For HfTiO4 (Pmmm), we vary the strain along [100] under uniaxial stress until the mean nearest-neighbour distance matches 1.999 Å to within 0.001 Å, calculated with r2SCAN in VASP 6.6.1. Only the settings -3.6, -2.4, -1.2 and 0 % are admissible for the calculations.

The first run, at 0 %, gives 2.001 Å. -2.4 % is chosen next because the value is too high and stretching a crystal usually moves its atoms apart. This run gives 1.991 Å. As the target falls between the values at -2.4 % and 0 %, we try -1.2 %, which gives 1.996 Å. Between the neighbouring settings -1.2 % and 0 %, the results enclose the target of 1.999 Å without either falling inside the tolerance. The best available value is 2.001 Å, obtained with 0 %. Interpolating linearly, the target would be reached at about -0.5 %.